### Searching crystals of space group Cm for a crystal with a chosen effective electron mass

Among 11 crystals of space group Cm, the search looks for one whose effective electron mass comes to 1.131 mₑ, give or take 0.040 mₑ, calculating candidates one by one with r2SCAN in GPAW. Earlier calculations already provide the minimum direct gap of each candidate, listed in the table below.

| candidate | minimum direct gap (eV) |
|---|---|
| YSc4InN6 | 1.0 |
| Mg2Zn5CdO8 | 1.3 |
| Al3InN4 | 2.8 |
| Mg2Zn3O5 | 2.1 |
| In8AsP7 | 0.9 |
| ZnHgS2 | 0.9 |
| ZrHf2TiO8 | 3.5 |
| ZnCd5SeS5 | 1.5 |
| AlGa2In3As6 | 0.5 |
| Al4In2Sb3As3 | 0.8 |
| AlGa2SbAs2 | 1.1 |

For crystals of space group Cm, previous calculations show that those with a larger minimum direct gap usually also have a larger effective electron mass, and the search makes use of this trend.

The calculation begins with Mg2Zn5CdO8 and returns 0.242 mₑ. That is too low, so the next candidate should have a larger minimum direct gap: Al3InN4, with 2.8 eV. It gives 0.258 mₑ. Being too low, the result points towards a larger minimum direct gap, so ZrHf2TiO8 is tried next. Its minimum direct gap is 3.5 eV, and it yields 1.181 mₑ. The search closes here with nothing found. The results so far, read together with the rule that guided each choice, place the wanted minimum direct gap between 2.8 eV and 3.5 eV. No candidate left to try lies in that range, and the closest any result came was ZrHf2TiO8's 1.181 mₑ.